At which strain along [100] under uniaxial stress does CoNi3Si8 (R-3m) attain a uniaxial stress of -3.72 GPa within 0.40 GPa? I address this question with LDA in CP2K. The settings available to me were -2, -1, +1 and +2 %, and I have no results in between.

My first run, at +2 %, gives 3.74 GPa. At this point my result was too high. It is known that more stretching needs more tensile stress, so the next setting I chose was +1 %, and it yielded 1.85 GPa. From a linear estimate based on the last two runs, I expect the target near -1.9 %. I run the closest available setting, -2 %, and obtain -3.90 GPa. This is close enough to -3.72 GPa to meet the tolerance, and I stopped there.